The aim here is to find the pressure at which SnS (GeS type) has a volume per atom of 24.0 Å³, within 0.3 Å³. The calculations use r2SCAN+rVV10 in the unnamed code. The available runs cover -2, 0, 0.9, 4.5, 9, 15, 22.5 and 30 GPa, and nothing in between or beyond.

At 0 GPa, the first result is 24.6 Å³.

So far the result is too high. We know that pressure lowers the volume per atom, so the search moves to 15 GPa. That run gives 19.4 Å³.

Drawing a straight line through the last two results puts the target near 1.73 GPa. The nearest setting we can use is 0.9 GPa, with a result of 23.9 Å³.

That is within the tolerance, so the search stops here.